The following question is considered: at which biaxial strain in the (100) plane is a band gap of 0.22 eV obtained for ZrHf3Se8 (C2/m), within 0.01 eV? It is answered by calculations with PBE+D3(BJ) in VASP 6.6.1. The settings open to calculation are restricted to -2, 0, +1 and +2 %.

A value of 0.26 eV results from the first run, at +2 %. A value that is too high was obtained in the first run, which used the end point of the range of settings. The remaining settings all lie on one side of it, and 0 % is taken next. It gives 0.18 eV.

From a straight line through the two most recent results, the target is expected at about +1.0 %. At +1 %, the closest setting available, 0.22 eV is obtained. The tolerance is thereby met, and no further runs are needed.